Using VASP with LDA, the band gap was computed candidate by candidate to find which of 12 crystals that contain magnesium comes to 4.900 eV within 0.100 eV. Already available for all candidates is the mean atomic mass, as listed here.

```
candidate,structure,mean atomic mass (u)
MgTiO3,C2/m,24
Mg2SnPI3,P4/mmm,83
LiMg7,P-6m2,22
Mg5CdSe6,P3m1,59
Mg3TeC,Pm-3m,43
Mg2SiO4,P-3m1,20
MgPd,CsCl type,65
MgTe,P6_3/mmc,76
MgZn2Se3,P3m1,65
MgCd4Te2S3,I4mm,83
MgZn4HgS6,R3m,57
MgCuAg,Imma,65
```

Earlier results for crystals that contain magnesium show that those with a higher mean atomic mass mostly have a smaller band gap. This trend guided the choice of candidates.

To begin, Mg3TeC is taken, giving a band gap of 0.695 eV.

Below target. Next is Mg2SiO4, chosen for its lower mean atomic mass (20 u), with the result 4.896 eV.

The search thus ends with this crystal, which meets the target within the tolerance.